This section describes how I searched for the biaxial strain in the (001) plane at which the minimum direct gap of Si5Sn (I-4m2) equals 1.55 eV within 0.02 eV, with calculations at the B3LYP level in PySCF. I took the geometries from a prior relaxation with r2SCAN. Only -3, -1.5, 0, +1.5 and +3 % can be used as settings.

I started at 0 %, which gives 1.60 eV.

This is above the target, and a single run does not show which way to go, so I made a second run at −3 %. It gives 1.71 eV.

A straight line through the last two runs reaches the target at about +1.4 %. The nearest available setting is +1.5 %, which gives 1.54 eV.

That is close enough to the target of 1.55 eV, and no further runs were needed.

The table below lists all runs described above, in the order in which I carried them out.

| strain (%) | minimum direct gap (eV) |
|---|---|
| 0 | 1.60 |
| −3 | 1.71 |
| 1.5 | 1.54 |